We want to find the pressure at which SnPb3 (P3m1) has a density of 8.150 g/cm³, within 0.020 g/cm³. To find it, we use calculations with LDA, carried out in VASP. Calculations are available only at the following settings: 0, 0.5, 1 and 1.5 GPa.

At 0 GPa, the first calculation gives 8.030 g/cm³.

The value so far is too low. Since pressure raises the density, the next setting should lie on the side this indicates, so we try 0.5 GPa. It gives 8.140 g/cm³. The search therefore ends after two runs, since the result is within the tolerance.